We seek, among 10 crystals that contain indium, one whose Debye temperature is 199.63 K within 10.00 K, calculating the Debye temperature of one candidate at a time with LDA in CP2K 2026.2.

The mean atomic mass of each candidate is already known:

```
candidate	structure	mean atomic mass (u)
InCuSe2	I-42d	84
Al2In2SbP3	Pm	62
AlGaIn2O6	P-6m2	42
AlInSbAs	P3m1	85
In4SbAsP2	P-42m	90
GaIn3As4	P-43m	89
InSb	wurtzite	118
GaIn2AsP2	P3m1	73
AlGaInN3	P3m1	42
AlGaIn2As2P2	Fmm2	67
```

Trend for crystals that contain indium from earlier results: higher mean atomic mass, mostly lower Debye temperature. The candidates are chosen accordingly. Run 1, GaIn2AsP2: 310.89 K. Since the last result is too high, the next candidate has a higher mean atomic mass: In4SbAsP2, at 90 u, giving 248.61 K. Too high. Next candidate, higher in mean atomic mass: InSb (118 u), with 199.07 K. 199.07 K for InSb is within the tolerance. Search finished after three runs.